The question is which of 13 crystals of space group Cm that contain sulfur reaches a formation energy of -0.5117 eV/atom within 0.0100 eV/atom. Each candidate gets its own PET-OMat-S+D3(BJ) calculation in UPET.

From earlier calculations I already have the volume per atom for every candidate, listed below.

\begin{tabular}{lr}
\hline
candidate & volume per atom (Å³) \\
\hline
Ga2In2Se3S & 26.084 \\
Ga3Se2S & 23.555 \\
MgCd2HgTe2S2 & 29.165 \\
Al3Se2S & 23.553 \\
AlGa2In3Se4S2 & 25.924 \\
In6Se5S & 28.803 \\
K2Na2H4SeS3 & 20.008 \\
In3Se2S & 28.284 \\
Hf3SeS5 & 22.076 \\
HfSn2Se5S & 24.958 \\
K2Na2H4Se3S & 21.387 \\
Al4Se3S & 23.690 \\
Ga6Se5S & 23.969 \\
\hline
\end{tabular}

Among crystals of space group Cm that contain sulfur, a larger volume per atom has mostly gone with a higher formation energy in earlier results, so I let that guide which candidate to try.

My first calculation is for AlGa2In3Se4S2. The result is -0.5808 eV/atom. Too low, so I move to a larger volume per atom and pick In3Se2S (28.284 Å³). The result is -0.5258 eV/atom. The last two results define a straight line that reaches the target at a volume per atom of about 28.889 Å³. Of the candidates not yet calculated, In6Se5S (28.803 Å³) is closest, and its result is -0.5074 eV/atom. That matches the target of -0.5117 eV/atom, so the search ends here after three runs.